Finding the biaxial strain in the (10-10) plane at which Ba3Nb2SnO9 (P-3m1) has a desired mean nearest-neighbour distance

Using VASP with r2SCAN, we searched for the biaxial strain in the (10-10) plane that brought the mean nearest-neighbour distance of Ba3Nb2SnO9 (P-3m1) to 2.225 Å, within a tolerance of 0.002 Å. Only the settings -2, -1, 0, +1 and +2 % were available for the calculations.

We started at 0 % and obtained 2.220 Å. It is known that stretching a crystal usually moves its atoms apart. As the current value was too low, +2 % was tried next and yielded 2.231 Å. A straight line through the last two runs reached the target at about +0.9 %. The nearest available setting, +1 %, gave 2.226 Å. The result was accordingly accepted as matching the target of 2.225 Å, and the search was stopped.